This section searches 11 crystals that contain niobium for one with a density of states near the Fermi level of 0.927 states/eV per atom within 0.030 states/eV per atom. Each candidate's density of states near the Fermi level is calculated in turn with r2SCAN+D3(BJ), using VASP.

The candidates and their volume per atom, as obtained in earlier calculations, are tabulated below.

```
candidate,structure,volume per atom (Å³)
NbWTe2Se2,P-6m2,23.6
NbTe2,C2/m,26.3
NbMoTeSe3,P3m1,22.5
NbPtS4,P-3m1,19.3
TiNbS4,P-6m2,19.3
Nb2CS2,R-3m,15.8
NbWTe2S2,Cm,21.9
ScNbTe2Se2,P-6m2,25.9
NbH5,I4/m,5.9
NbTe2,R3m,26.8
NbTlTe2Se2,P-6m2,25.7
```

Among crystals that contain niobium, a larger volume per atom has mostly gone with a higher density of states near the Fermi level in earlier results. This trend is used to choose which candidate to try.

First to be calculated is NbWTe2S2, with a density of states near the Fermi level of 0.606 states/eV per atom. This is too low, so a crystal with a larger volume per atom comes next: NbTe2 (R3m), whose volume per atom is 26.8 Å³. It gives 0.927 states/eV per atom. With this the search is complete after two runs: this is the crystal required.